An ionisation energy of 3.306 eV, to within 0.100 eV, is wanted from among 12 films that contain bismuth. The ionisation energy is worked out in VASP with PBEsol, one crystal at a time.

The table lists the mean nearest-neighbour distance for each candidate, taken from earlier calculations.

| candidate | crystal structure | film | mean nearest-neighbour distance (Å) |
|---|---|---|---|
| NaBiSe2(11-20) | R3m | 9.8 Å | 2.7079 |
| MgTiNi2Bi2(11-20) | R3m | 8.6 Å | 2.5052 |
| Ga2BiSb(110) | – | 9 Å, Bi at the surface | 2.6532 |
| LiBiO3(11-20) | R-3c | 5.4 Å | 1.9970 |
| ZnBi(010) | Pbca | 7.9 Å | 2.7036 |
| CdBiS2Br(010) | C2/m | 6.0 Å | 2.5942 |
| AlGaInBiSb4(100) | I-4 | 6.4 Å | 2.7034 |
| NaBiF6(001) | Fm-3m | 4.3 Å | 2.0477 |
| BiSbTe2Se(010) | Cm | 6.4 Å | 2.7928 |
| K5Sr2Bi3(100) | I4/mmm | 11.5 Å | 3.4779 |
| CdSnBiSb(11-20) | R3m | 4.7 Å | 2.7741 |
| BaLaHfBiO6(001) | – | 9 Å, Bi at the surface | 2.1601 |

Among films that contain bismuth, a larger mean nearest-neighbour distance has mostly gone with a lower ionisation energy in earlier results. The search uses this as a guide, within films that contain bismuth.

The search starts with NaBiSe2(11-20), whose ionisation energy comes out at 5.210 eV. Since the value is too high, BiSbTe2Se(010) is chosen for its larger mean nearest-neighbour distance of 2.7928 Å. Its result is 4.576 eV. Above the target, so the search moves to a larger mean nearest-neighbour distance. K5Sr2Bi3(100), with 3.4779 Å, gives 2.694 eV. Nothing suitable turned up in three runs. The guiding rule, applied to the results to date, places the mean nearest-neighbour distance between 2.7928 Å and 3.4779 Å. No untested candidate lies in that interval. The closest value was that of K5Sr2Bi3(100), at 2.694 eV.